We look for the pressure that brings the minimum direct gap of GeC (P3m1) to 4.316 eV, with a tolerance of 0.010 eV. The calculations use HSE06@PBE as implemented in GPAW. The geometries were taken from an earlier relaxation carried out with r2SCAN. Runs are only possible at the following settings: 0, 5, 10 and 20 GPa.

The search begins at 0 GPa, with a result of 4.167 eV. With the first run already at an end of the range and its value too low, there was just one direction left to go. Moving that way to 5 GPa gave 4.309 eV. This meets the tolerance, and the search ends here, having taken two runs in total.